Here the task is to find which thickness of a film with (0001) faces gives Na3Sb (P6_3/mmc) an electron affinity of 2.28 eV, within 0.01 eV, and PBEsol calculations in GPAW 26.7.0 do the work. What we have to work with is a fixed set of settings, namely 4.7, 9.5, 14.2 and 18.9 Å.

Beginning at 4.7 Å, the result is 2.16 eV. An extreme setting was tried first, and its value is too low. The search therefore moves to the remaining side, starting with 9.5 Å, which yields 2.25 eV.

Since the last step went the right way without reaching the target, 18.9 Å is next, and it gives 2.31 eV. Now we know the target sits between 9.5 Å and 18.9 Å, so we try 14.2 Å, which lies between them, and get 2.28 eV. That is close enough, and with four runs made the search is finished.